Goal: find the strain along [0001] under uniaxial stress at which the uniaxial stress of NbPt6Mo (P-6m2) reaches 3.59 GPa, within 0.70 GPa. We run PBEsol calculations in GPAW. We can run the calculations only at -2, -1, +1 and +2 %.

At +2 % the calculation returns 6.73 GPa. The current value is too high. Because more stretching needs more tensile stress, the search continues with +1 % and gets 3.47 GPa. That lies close enough to 3.59 GPa, and the search ends after two runs. We interpolate between runs and find that exactly 3.59 GPa corresponds to about +1.04 %.